Ge (diamond): reaching a set maximum zone-centre vibration frequency by adjusting share of Ge replaced by Si

This part concerns Ge (diamond). Using PBEsol calculations in VASP, I search for the share of Ge replaced by Si at which its maximum zone-centre vibration frequency is 291 cm⁻¹, give or take 10 cm⁻¹. I can only run calculations at the following settings: 0, 12.5, 50, 75 and 100 %.

My first calculation was at 12.5 %. The result is 378 cm⁻¹. The value is above the target, and with a single point I cannot tell which way to move. I tried 50 % next and got 406 cm⁻¹. Since the result moved away from the target, I reversed direction to 0 %. There the value is 286 cm⁻¹. Since this is within the tolerance, no further runs were needed.